### On the number of layers required for a given electron affinity of PbO (P4/nmm)

The question considered here is which number of layers gives PbO (P4/nmm) an electron affinity of 2.324 eV, to within 0.030 eV. It is answered with rVV10 calculations carried out in Quantum ESPRESSO. The set of settings at which calculations were possible is limited to 1, 2, 3 and 4 layers.

At 3 layers, the initial run yields 2.877 eV.

This value is too high. Since a single run does not indicate in which direction to proceed, a second calculation is made at 4 layers, which yields 2.991 eV.

The change took the value further from the target. Reversing direction, a run at 2 layers gives 2.619 eV.

Since the last step fell short, the next run proceeds further in the same direction, to 1 layer. It gives 2.307 eV.

This value meets the target of 2.324 eV within the tolerance, so no further runs are required.